## Search among films with (10-10) faces that contain arsenic for a crystal with the wanted ionisation energy

We are looking for a crystal with an ionisation energy of 5.17 eV, give or take 0.04 eV, among 8 films with (10-10) faces that contain arsenic. Each candidate is calculated in turn with HSE06@PBE, using GPAW. The crystal structures had been relaxed beforehand with LDA.

From earlier work, the band gap of each candidate is as follows.

| candidate | crystal structure | film | band gap (eV) |
|---|---|---|---|
| Al4As3P(10-10) | – | 14 Å, P at the surface | 2.26 |
| Al4As3N(10-10) | – | 14 Å, N at the surface | 1.71 |
| Ga3As2P(10-10) | – | 10 Å, P at the surface | 1.95 |
| GaAs(10-10) | wurtzite | 13.7 Å | 1.62 |
| Al4SbAs3(10-10) | – | 14 Å, Sb at the surface | 1.26 |
| Ga3As2N(10-10) | – | 10 Å, N at the surface | 0.61 |
| AlAs(10-10) | – | 14 Å, As at the surface | 2.14 |
| B6AsP2N3(10-10) | P31m | 13.0 Å | 0.68 |

The choice is steered by earlier results for films with (10-10) faces that contain arsenic, in which band gap and ionisation energy mostly rise together, a larger band gap going with a higher ionisation energy.

The calculation for B6AsP2N3(10-10), the first candidate, gives 4.30 eV.

That is too low, so a crystal with a larger band gap is next: GaAs(10-10), whose band gap is 1.62 eV. It gives 5.18 eV.

That is the one. Two runs in all.